Minimum direct gap among crystals that contain chlorine

The target is a minimum direct gap of 5.06 eV, within 0.20 eV, among 13 crystals that contain chlorine. Each candidate is calculated in turn with PBE0@PBE, using GPAW. The geometries used here come from an earlier relaxation with PBEsol. Known values of mean atomic mass for all candidates are listed below.

| candidate | structure | mean atomic mass (u) |
|---|---|---|
| YBi2ClO4 | P4/mmm | 75.79 |
| K2PtCl6 | Fm-3m | 54.00 |
| BaCl2 | Pnma | 69.41 |
| Li4BrCl3 | C2/m | 26.75 |
| Cs2LiYCl6 | Fm-3m | 57.44 |
| K2BrCl | P4/mmm | 48.39 |
| CsRbSnCl6 | F-43m | 61.09 |
| CsPbCl3 | Pnma | 89.29 |
| Bi2TeCl2O | P-4m2 | 105.41 |
| RbClO4 | Cmcm | 30.82 |
| Mg2PCl | P-6m2 | 28.76 |
| Hg2P3Cl | C2/c | 88.26 |
| Cs2TeI3Cl3 | R3m | 97.83 |

For crystals that contain chlorine, earlier results show that the minimum direct gap is mostly smaller where the mean atomic mass is higher. This rule guides which candidate comes next. Cs2LiYCl6 comes first. Its minimum direct gap is 7.31 eV. Too high a value calls for a higher mean atomic mass. The candidate CsPbCl3, with 89.29 u, is calculated next and gives 5.17 eV. Here the crystal that was looked for is found, and no further candidates are needed.